Which shear strain between [001] and [110] gives the target minimum direct gap in BaSrTi2O6 (Fm-3m)

The question is what shear strain between [001] and [110] brings the minimum direct gap of BaSrTi2O6 (Fm-3m) to 1.63 eV, give or take 0.01 eV. It is settled by optB88-vdW calculations in CP2K 2026.2. Runs are possible only at 0, +1.12, +2.25 and +3.38 %.

A first run is made at 0 %. It gives 1.73 eV. Since the first run sat at the edge of the available settings and its value was too high, the remaining settings all lie on one side. Of these, +2.25 % is tried next and gives 1.67 eV.

A straight line through the last two runs reaches the target at about +3.8 %. The nearest available setting, +3.38 %, gives 1.64 eV. That meets the target of 1.63 eV within the tolerance, so no further runs are needed.

For reference, the runs above in the order they were made.

```
strain (%),minimum direct gap (eV)
0,1.73
2.25,1.67
3.38,1.64
```